This section identifies which of 8 crystals of space group I4/m reaches a mean nearest-neighbour distance of 2.05 Å to within 0.02 Å. Each candidate is calculated in turn with SCAN+rVV10 in VASP. For each candidate, the mean atomic mass is available in advance, as listed below.

```
candidate  mean atomic mass (u)
Ba4CdO5                    74.2
Ba4MgO5                    65.4
Ba4SrO5                    71.7
Sr2TiPtO6                  51.4
Ba4PbO5                    83.7
Ga2Te5                    111.1
Ca2TiPtO6                  41.9
Ba4CaO5                    66.9
```

Earlier results for crystals of space group I4/m link a higher mean atomic mass to a larger mean nearest-neighbour distance in most cases, and the candidates are chosen accordingly.

The first candidate is Ba4MgO5, with a calculated mean nearest-neighbour distance of 2.40 Å.

To lower the result, we select Ca2TiPtO6, with a lower mean atomic mass of 41.9 u. Its value is 2.04 Å.

It is the crystal that was looked for, and the search ends here.